# Setting the mean nearest-neighbour distance of SrCO3 (Pnma) through the thickness of a film with (001) faces

Here is the question. At which thickness of a film with (001) faces does the mean nearest-neighbour distance of SrCO3 (Pnma) reach 1.5416 Å, within 0.0009 Å? We answer it with PBE calculations in Quantum ESPRESSO. Nothing between the listed points is computed. The available settings are 4.3, 8.5, 12.8 and 17 Å.

The search begins at 12.8 Å, which gives 1.5467 Å. Too high. With only one point, the direction is unclear. A second run at 8.5 Å gives 1.5421 Å. That result falls inside the tolerance. The search ends here, with two runs in total.